## Worked example: tuning the lattice thermal conductivity at 300 K of GeO2 (rutile) through the biaxial strain in the (001) plane

The task in this exercise is to find the biaxial strain in the (001) plane that brings the lattice thermal conductivity at 300 K of GeO2 (rutile) to 33 W/(m K), to within 1 W/(m K), using PBEsol as implemented in VASP. Calculations are available only at the following settings: -1.2, 0, +1.2 and +2.4 %.

To start, we try 0 %, which gives 40 W/(m K). Because the result is too high and one run gives no direction, we add a run at +1.2 %, which yields 35 W/(m K).

The direction was right, the distance too short. Going on to +2.4 % yields 30 W/(m K). Between the neighbouring settings +1.2 % and +2.4 % lies the target, 33 W/(m K), but neither result is within the tolerance. The search therefore ends without a match. The closest is +1.2 %, giving 35 W/(m K). Interpolating in a straight line gives about +1.7 %.